**Which pressure gives FeNiSn2 (P6/mmm) the right density**

We want to find the pressure at which FeNiSn2 (P6/mmm) has a density of 9.153 g/cm³, give or take 0.070 g/cm³. To get there, we run PBEsol in VASP. Keep in mind that the choices are 0, 3, 6 and 12 GPa. We can't do a run at any other setting.

First try: 0 GPa, which gives 8.619 g/cm³. So far the result is too low. The physics helps here: pressure raises the density. Following that, we pick 6 GPa, which comes out at 9.004 g/cm³.

Good direction, so we keep going to 12 GPa, which gives 9.332 g/cm³. So the search ends without a match. The settings 6 GPa and 12 GPa sit next to each other and bracket 9.153 g/cm³, yet both miss the tolerance. The best we have is 6 GPa with 9.004 g/cm³, and interpolating linearly puts the target at roughly 8.7 GPa.